The question here is what pressure brings the refractive index at 589 nm of Rb2KNb3O9 (P3m1) to 2.430, within 0.006. Runs with r2SCAN in VASP 6.6.1 are used to find it. The settings covered by the runs are 0, 3, 6 and 12 GPa. No other settings can be checked with this data.

At 0 GPa, the first calculation gives 2.355.

The search started at one end of the available settings. That first value is too low, so the remaining candidates all lie on one side, and 6 GPa comes next. Its result is 2.429. This is within the tolerance, and the search ends after two runs.